Among 17 crystals that contain mercury, a crystal is sought whose formation energy is −0.494 eV/atom, to within 0.030 eV/atom. For this purpose the formation energy is calculated candidate by candidate with PBEsol using Quantum ESPRESSO 7.5. The mean atomic mass of each candidate is already known and is listed in the table below.

| candidate | structure | mean atomic mass (u) |
|---|---|---|
| CaHgAs | P-62m | 105.20 |
| ZnHg3Se2S2 | Cm | 111.15 |
| Zn5HgTeSe5 | P3m1 | 87.50 |
| KHgTe | C2/m | 122.43 |
| K2Hg3Sn2S8 | C2 | 78.26 |
| Hg6Se5S | P3m1 | 135.87 |
| ZnCd2HgS4 | P-4m2 | 77.38 |
| Ga2HgS4 | I-4 | 66.90 |
| ZnHg2Te2S | Imm2 | 125.64 |
| CdHgSeS | Pmm2 | 106.01 |
| Cu2HgCl4 | I-42m | 67.07 |
| Zn6HgPbS8 | P3m1 | 66.03 |
| MgHgS2 | P-4m2 | 72.25 |
| Mg4HgS5 | R3m | 45.81 |
| BaHgPb | C2/m | 181.71 |
| Hg6Te3Se2S | P3m1 | 148.03 |
| MgCd2Hg3O6 | Cm | 78.91 |

In earlier results for crystals that contain mercury, the formation energy mostly rises with the mean atomic mass, a higher mean atomic mass going with a higher formation energy. This trend guides the selection.

1. The search begins with Hg6Se5S, and its formation energy is found to be −0.181 eV/atom.
2. A crystal with a lower mean atomic mass is needed because the last value is too high. The choice falls on Zn5HgTeSe5 (mean atomic mass 87.50 u), which gives −0.507 eV/atom.

The result lies within the tolerance of the target, so this is the crystal that was looked for, and the search is concluded after two runs.